Search over share of Pb replaced by Zn for a target lattice parameter a of PbS (rock salt)

At which share of Pb replaced by Zn does PbS (rock salt) reach a lattice parameter a of 5.0772 Å, within 0.0500 Å? This is determined by calculations with r2SCAN in VASP 6.6.1. No runs are provided outside the set 0, 25, 50, 75 and 100 %.

Run 1: 75 %, result 5.3335 Å. The result is too high. A second point at 50 % is needed to establish the direction. It gives 5.5902 Å. The last two runs, joined by a straight line, give an estimate of 100 %. At 100 %, the nearest setting available, the result is 5.0621 Å. This value meets the target within the tolerance, and the search is finished after three runs.